## Effective hole mass among crystals that contain selenium

Which of 10 crystals that contain selenium has an effective hole mass of 0.08 mₑ, within 0.02 mₑ? The effective hole mass is calculated for one candidate at a time, with LDA in GPAW. The geometries used here were relaxed with another method, PBE. We already have the band gap of each candidate from earlier calculations. They are listed below.

```
candidate	structure	band gap (eV)
Zn2Cd2Te3Se	Pmm2	0.3
TaNbSe5	Cm	0.4
Mg3Se2S	P-6m2	1.6
LiPSe2	Cc	0.8
Pb2SeS	Fd-3m	0.4
Pb2SeS	Imma	0.3
MgZn2CdTe3Se	Pm	0.7
BeCd2Se2S	I-4m2	0.9
Mg6TeSe4S	P3m1	1.3
CdPbTeSe	P3m1	0.4
```

For crystals that contain selenium, those with a larger band gap mostly have a larger effective hole mass. This guides the choice.

The first candidate is Mg3Se2S. Its effective hole mass comes out as 0.57 mₑ. That is too high. So a crystal with a smaller band gap is next: BeCd2Se2S, with 0.9 eV. It gives 0.25 mₑ. This is too high, so we need a smaller band gap. MgZn2CdTe3Se has 0.7 eV. Its result is 0.46 mₑ. MgZn2CdTe3Se went the wrong way, against the rule of thumb. The band gap alone does not decide the result. We continue. Because the result was too high, the search turned to a smaller band gap. Zn2Cd2Te3Se, with a band gap of 0.3 eV, gave 0.09 mₑ. This crystal matches the target. The search ends.